For W2Mo2TeSe7 (Pm), we searched for the biaxial strain in the (001) plane that brings the band gap to 0.77 eV, allowing a deviation of 0.01 eV, using PBE+D3(BJ) as implemented in VASP. Runs are available at -2, -1, 0, +1 and +2 % and at no other settings.

The first run, at +1 %, gives 0.69 eV. That falls short of the target. To find out which way the setting should move, we ran a second calculation at +2 %, which gives 0.59 eV. From a straight line through the last pair of results, the target should be reached near +0.2 %. The nearest setting available to us is 0 %, and it yields 0.71 eV. A straight line through the last two runs reaches the target at about -1.0 %. The nearest available setting is -1 %, which gives 0.74 eV. Following a straight line through the two most recent runs, we expect the target around -2.0 %. At -2 %, the nearest available setting, we obtain 0.77 eV. This meets the target of 0.77 eV within the tolerance, which concludes the search.